In this example we wanted to know at which share of Cd replaced by Zn the mean nearest-neighbour distance of MgCdSeS (P3m1) reached 2.38 Å, within 0.01 Å. We answered this with PBEsol calculations in VASP. We restricted ourselves to 0, 33.3, 66.7 and 100 %, because no calculations could be carried out at any other setting.

Our first run was at 33.3 %. It gave 2.44 Å.

We were above the target and did not yet know the direction, so we tested 100 %. The result was 2.38 Å. This was within the tolerance, so the search stopped here.